### Screening of crystals of space group R-3m for a target density

The target is a density of 5.449 g/cm³, with a tolerance of 0.400 g/cm³, and the candidates are 11 crystals of space group R-3m. Their density is calculated individually with LDA in SIESTA.

The mean atomic mass of each candidate is already known and is listed in the following table.

```
candidate   mean atomic mass (u)
InAgO2                        64
NaAs3                         62
TiMoC2                        42
NbW                          138
PtRu                         148
CaZrN2                        40
Al2HgSe2                      82
NbCu                          78
ZrTa                         136
Pb4P2Te2S5                   100
Ca2N                          31
```

In earlier results for crystals of space group R-3m, the mean atomic mass and the density mostly rise together, a higher mean atomic mass corresponding to a higher density. This trend directs the search.

For Pb4P2Te2S5, the first candidate, the calculation gives 6.946 g/cm³.

The value lies above the target. Choosing a lower mean atomic mass, the next candidate is Al2HgSe2 at 82 u, giving 5.295 g/cm³.

The crystal thus meets the target of 5.449 g/cm³, and no further candidate is examined.